**On the choice of biaxial strain in the (001) plane for a specified band gap in NaF (rock salt)**

We determine the biaxial strain in the (001) plane for which the band gap of NaF (rock salt) comes to 11.083 eV, within 0.020 eV, by a sequence of calculations with G0W0@PBE in VASP. Before these calculations, the structures were relaxed with r2SCAN. At settings other than -2, -1, 0, +1 and +2 %, no runs could be done.

The search begins at -1 %, where the result is 10.991 eV.

The result falls short of the target, and one run alone does not show which way the setting should change. A second run at -2 % gives 11.093 eV.

This lies within the tolerance, and the search ends after two runs.